## Selecting one of the crystals of space group P3m1 that contain silver by its bulk modulus

This experiment searches 10 crystals of space group P3m1 that contain silver for a bulk modulus of 69 GPa, with a tolerance of 4 GPa. The bulk modulus of each candidate is obtained separately with PET-OMat-S in UPET 0.3.1. Values of formation energy from earlier calculations are given for all candidates in the table below.

| candidate | formation energy (eV/atom) |
|---|---|
| Ag2PdSn | -0.06 |
| In5Ni2Ag2Bi | 0.00 |
| ScAgS2 | -1.22 |
| In3NiAg | -0.06 |
| Ni2AgRh | 0.20 |
| CuAg2Ir3 | 0.20 |
| CoCu5Ag2 | 0.16 |
| Co5Ni4Ag | 0.11 |
| CdAg2Au | -0.05 |
| Co2AgRh | 0.19 |

Among crystals of space group P3m1 that contain silver, earlier calculations indicate that a higher formation energy usually goes with a higher bulk modulus, and the search is guided accordingly.

1. Candidate 1: CoCu5Ag2. Result: 127 GPa.
2. The result exceeds the target. The next candidate therefore has a lower formation energy: Ag2PdSn (-0.06 eV/atom), which gives 77 GPa.
3. Too high. Moving to a lower formation energy, the search takes ScAgS2, whose formation energy is -1.22 eV/atom, and obtains 68 GPa.

The crystal sought has thus been found, and the search is complete.